### Thickness of a film with (11-20) faces as a control on the density of states near the Fermi level of HfMoN2 (P-6m2)

The question here concerns HfMoN2 (P-6m2): for what thickness of a film with (11-20) faces is its density of states near the Fermi level equal to 0.53 states/eV per atom, within 0.01 states/eV per atom? I address it with PBE, as implemented in CP2K 2026.2. The atomic positions and cell shapes are those obtained by an earlier relaxation with PBEsol. Calculations are available only at the following settings: 4.4, 5.9, 7.3 and 8.8 Å.

The first run, at 5.9 Å, gives 0.58 states/eV per atom. This is too high. Since one run does not tell me in which direction to move, I made a second run at 7.3 Å, which gives 0.54 states/eV per atom. With this result inside the tolerance, no further runs are needed. The search took two runs.